Density of crystals of two elements: selection of a candidate

Among 11 crystals of two elements, one with a density of 3.999 g/cm³ within 0.400 g/cm³ is sought. Each candidate is calculated separately using PBEsol in the unnamed code.

The mean atomic mass of each candidate is already known and is listed below.

```
candidate     structure  mean atomic mass (u)
Cd3Cu        Cu3Au type                100.19
ScCu          CsCl type                 54.25
Al3Pt          P6_3/mmc                 69.01
TiCo            WC type                 53.40
GeS2              I-42d                 45.58
V2F                Fmmm                 40.29
Hf3As2             C2/m                137.06
MnS              Cmc2_1                 43.50
YC6            P6_3/mmc                 23.00
MgAu2       cubic Laves                139.41
Be2C       antifluorite                 10.01
```

Among crystals of two elements, a higher mean atomic mass has mostly gone together with a higher density in earlier results, and the choice was made accordingly.

Starting with TiCo, the calculated density is 6.824 g/cm³. The result is too high, so a crystal with a lower mean atomic mass is chosen next: Be2C, with 10.01 u. It gives 2.491 g/cm³. A straight line through the last two results puts the target at a mean atomic mass of about 25.11 u. Of the crystals left, YC6 comes nearest, at 23.00 u, and gives 3.782 g/cm³. This is the crystal being searched for, and the search ends after three runs.